This section describes a search for the pressure that brings the volume per atom of Nb (bcc) to 17.6 Å³, within a tolerance of 0.1 Å³. All runs used MEAM in LAMMPS 22 Jul 2025. Runs could be performed only at 0, 4, 8 and 12 GPa.

A first run at 0 GPa gives 18.0 Å³. At this point the value is too high. It is known that pressure lowers the volume per atom. Following this, we chose 8 GPa, which gives 17.3 Å³. A straight line through the last two runs reaches the target at about 4.6 GPa. The nearest available setting is 4 GPa, which gives 17.6 Å³. This is within the tolerance, so the search is complete.

To make the procedure easier to follow, the runs described above are listed here in the order they were made.

```
pressure (GPa)	volume per atom (Å³)
0	18.0
8	17.3
4	17.6
```